Screening crystals of two elements by their density

Here is our question. Which of 14 crystals of two elements has a density of 7.0 g/cm³, within 0.3 g/cm³? We calculate the density for one candidate at a time, using PBEsol in GPAW.

Each candidate has a known mean atomic mass. The following table lists them.

| candidate | structure | mean atomic mass (u) |
|---|---|---|
| Ti5Ag3 | Amm2 | 70.4 |
| Al5Co | P4/mmm | 32.3 |
| TiZn2 | P6_3/mmc | 59.5 |
| ZrBi | P6_3/mmc | 150.1 |
| NbO2 | rutile | 41.6 |
| Ir3Mo | Cu3Au type | 168.2 |
| NiS | P4_2/mmc | 45.4 |
| NbCo2 | cubic Laves | 70.3 |
| ZrRh | CsCl type | 97.1 |
| TaS | I4_1md | 106.5 |
| Nb8C5 | R-3m | 61.8 |
| PdS2 | Pa-3 | 56.8 |
| HfSi | CsCl type | 103.3 |
| Na3Sb | Fm-3m | 47.7 |

The mean atomic mass is a good guide here. For crystals of two elements, earlier results show that a higher mean atomic mass mostly means a higher density. We choose candidates with this in mind. The first candidate is Ir3Mo. Its density comes out as 19.6 g/cm³. The result is above what we want. We turn to NbO2, which has a lower mean atomic mass of 41.6 u. Its calculation gives 6.0 g/cm³. A straight line through the last two results puts the target at a mean atomic mass of about 50.9 u. Of the remaining candidates, Na3Sb comes nearest (47.7 u), and it gives 3.1 g/cm³. This step did not help. The result for Na3Sb went the wrong way. The mean atomic mass is only a rough guide. So we keep searching. Since the value is too low, ZrRh is tried next for its higher mean atomic mass of 97.1 u. It gives 9.3 g/cm³. By a straight line through the last two points, the target lies near 78.8 u in mean atomic mass. Ti5Ag3 (70.4 u) is nearest and gives 7.1 g/cm³. Here we have found the crystal we were looking for. No more candidates need checking.